To find which of 11 films with (110) faces came to an electron affinity of 4.701 eV, within 0.040 eV, candidates were calculated singly in VASP 6.6.1 with r2SCAN+D3(BJ). All crystals were taken in structures that had already been relaxed with PBEsol.

Values of band gap from earlier calculations were available for all candidates and are given below.

| candidate | crystal structure | film | band gap (eV) |
|---|---|---|---|
| BAs(110) | – | 12 Å, As at the surface | 0.40 |
| AlP(110) | zinc blende | 11.6 Å | 1.57 |
| MgS(110) | rock salt | 9.2 Å | 2.01 |
| InN(110) | zinc blende | 8.8 Å | 0.63 |
| GaCuSe2(110) | I-42d | 5.9 Å | 0.78 |
| InP(110) | – | 8 Å, P at the surface | 1.60 |
| HgSe(110) | zinc blende | 10.9 Å | 0.54 |
| SiO2(110) | C222_1 | 13.1 Å | 2.60 |
| SnS2(110) | I-42d | 12.2 Å | 1.89 |
| AlAs(110) | – | 14 Å, As at the surface | 1.15 |
| CdO(110) | zinc blende | 10.7 Å | 0.66 |

Among films with (110) faces, a larger band gap had mostly gone with a smaller electron affinity in earlier results. The choice was guided by this.

The search began with AlP(110), which gave 4.453 eV.

A candidate with a smaller band gap was needed because the result was too low. AlAs(110), with 1.15 eV, gave 4.492 eV.

The result was too low, so a crystal with a smaller band gap was taken next: GaCuSe2(110), whose band gap is 0.78 eV. It gave 4.711 eV.

With this result the crystal sought was found, and no further candidates were calculated.